**Picking one of the crystals of space group C2/m by its bulk modulus**

Which of 10 crystals of space group C2/m has a bulk modulus of 261 GPa, within 9 GPa? We calculate the bulk modulus with PET-MAD-S 1.6 in UPET, one candidate at a time. From earlier calculations, we already know the volume per atom of each candidate. The table below lists these values.

```
candidate   volume per atom (Å³)
Ti2NbN3                    9.946
Zr4W3N7                   11.489
Ti2WSi6                   13.723
Na4AuBiS4                 24.465
Mg2ZnC3N6                 10.769
Sn8Se5S3                  26.388
TiMoN2                     9.918
W6C5                      10.794
VWSi4                     12.850
Sn6Te2Se3S                28.696
```

Earlier results for crystals of space group C2/m show that those with a larger volume per atom mostly have a lower bulk modulus. We use this to guide the choice among the candidates.

The search opens with Ti2WSi6, whose calculated bulk modulus is 143 GPa. That is too low, so next we take a crystal with a smaller volume per atom: TiMoN2, whose volume per atom is 9.918 Å³. It gives 266 GPa. This is the crystal we were looking for.